Share of Sb replaced by As required for a target bulk modulus in GaIn4Sb5 (Imm2)

The question is which share of Sb replaced by As brings the bulk modulus of GaIn4Sb5 (Imm2) to 48.77 GPa, with a tolerance of 0.50 GPa. It is answered with MACE-MPA-0+D3(BJ) calculations in MACE 0.3.16. No runs can be made at settings other than 40, 60, 80 and 100 %.

The search begins at 100 %, which gives 58.96 GPa. The first run used the setting at one end of the range. Its value was too high. Only settings on one side are left, so 80 % is next. It gives 55.55 GPa. From a straight line through the two latest points, the target lies at about 40 %. At 40 %, the nearest setting, the result is 48.62 GPa. This run is within the tolerance. No further settings are tried.